At which biaxial strain in the (001) plane does the band gap of MgSeO4 (Cmcm) reach 4.977 eV, within 0.010 eV? Calculations with HSE06@PBE in GPAW answer this. The crystal structures had been relaxed with PBE before these calculations. Runs can only be done at -1.5, 0, +1.5 and +3 %. Nothing in between is available.

A first run at 0 % gives a value of 4.907 eV.

This is too low, and a single run does not show which way to go. A second run at -1.5 % gives 4.982 eV.

The target of 4.977 eV is met within the tolerance, and the search finishes after two runs.